The task is to find, among 14 crystals of space group I-4, a crystal whose effective electron mass is 0.77 mₑ within 0.05 mₑ. Each candidate is calculated in turn with PBEsol, using Quantum ESPRESSO 7.5. The following table lists the minimum direct gap of the candidates, as found in earlier calculations.

\begin{tabular}{lr}
\hline
candidate & minimum direct gap (eV) \\
\hline
LiAlGeO4 & 4.277 \\
MgZn4O5 & 1.135 \\
GaCu2BSe4 & 0.915 \\
CsLaAu4O8 & 1.543 \\
AlGaCu2S4 & 1.220 \\
AlInCu2Te4 & 0.538 \\
YAl2InN4 & 2.171 \\
SiGeS4 & 2.541 \\
CdSO4 & 4.111 \\
HfZnCu2S4 & 1.609 \\
SrCaTiPbO6 & 1.797 \\
Sc2AlGaN4 & 2.827 \\
MgAg2SiTe4 & 0.805 \\
BaCdW2O8 & 2.748 \\
\hline
\end{tabular}

For crystals of space group I-4, earlier results indicate that the effective electron mass is mostly larger where the minimum direct gap is larger. We let this steer the search.

Starting with HfZnCu2S4, the calculation gives 0.56 mₑ. To bring the value up, we move to SrCaTiPbO6, whose minimum direct gap of 1.797 eV is larger. Its result is 0.42 mₑ. The value for SrCaTiPbO6 lies further from the target than before. The minimum direct gap is evidently not all that counts, and we proceed. Since the value is too low, we choose BaCdW2O8, with a larger minimum direct gap of 2.748 eV, and obtain 0.83 mₑ. The straight line through the last pair of results reaches the target at a minimum direct gap of about 2.609 eV. We therefore take SiGeS4, whose minimum direct gap is 2.541 eV, and find 0.80 mₑ. With this result we have found the crystal sought, and the search ends.